The question is at which biaxial strain in the (11-20) plane the minimum direct gap of Al2Ga3InN6 (R3) reaches 2.202 eV, within 0.007 eV. I answered it with PBEsol+D3 calculations in SIESTA 5.4.2. These values rest on structures relaxed with r2SCAN. Runs are possible only at -3, -2, -1 and 0 %.

At −2 %, the first run gives 2.162 eV. This is below the target, and the direction is not yet known. A second run at −1 % gives 2.111 eV. A linear estimate through the last two runs gives about −2.8 %. −3 % is the nearest setting there, with 2.203 eV. This meets the target of 2.202 eV within the tolerance, and the search stops after three runs.